The task is to find the strain along [111] under uniaxial stress at which BAs (zinc blende) has a minimum direct gap of 2.66 eV, within 0.05 eV. Calculations with PBEsol in GPAW provide the answer. You can run the calculation only at 0, +1.2, +2.4 and +3.6 %.

At +3.6 %, the first calculation yields 2.55 eV. The first value is too low, and the setting behind it already lies at the edge of the range. The remaining candidates all lie on one side, and +1.2 % comes next. It yields 3.05 eV. The target lies between the results at +1.2 % and +3.6 %, so the next run uses +2.4 %, between the two. It gives 2.81 eV. No setting reaches the target of 2.66 eV. The neighbouring settings +2.4 % and +3.6 % give results on either side of it, but neither lies within the tolerance. The closer one is +3.6 %, with 2.55 eV. A straight line between the two results crosses the target at about +3.1 %.

The table below lists every run described above, in the order in which they were made.

```
strain (%)  minimum direct gap (eV)
3.6                            2.55
1.2                            3.05
2.4                            2.81
```